The aim is to find the strain along [110] under uniaxial stress at which the minimum direct gap of MgAl2O4 (spinel) reaches 7.10 eV, within 0.01 eV. Calculations with HSE06 in the unnamed plane-wave code are used to answer this. The calculations start from structures that had previously been relaxed with r2SCAN. Runs can be performed at -1, 0, +1 and +2 %, and at no settings in between.

At 0 %, the first calculation gives a value of 7.19 eV. To learn which way the value moves, a second run is made at -1 %, since the result so far is too high. This run gives 7.20 eV. The last step took the value further from the target, so +1 %, on the other side, is tried next, with a result of 7.10 eV. Since this falls within the tolerance, the search is finished.